The aim here is to find the pressure at which Ba2TaBiO6 (P4/mmm) attains a lattice parameter a of 4.1707 Å, to within 0.0060 Å. The answer comes from calculations with LDA, run in VASP. Calculations are available only at the following settings: 0, 4, 8 and 16 GPa.

At 0 GPa, the starting point, the calculation returns 4.2420 Å. It is well established that pressure usually shortens the lattice parameters. As the current result was too high, the setting 4 GPa was the sensible next choice, and it returned 4.2059 Å. On a linear estimate from the last two runs, the target lies near 7.9 GPa. The nearest setting on offer is 8 GPa, with a result of 4.1728 Å. With this result inside the tolerance, the search is complete after three runs.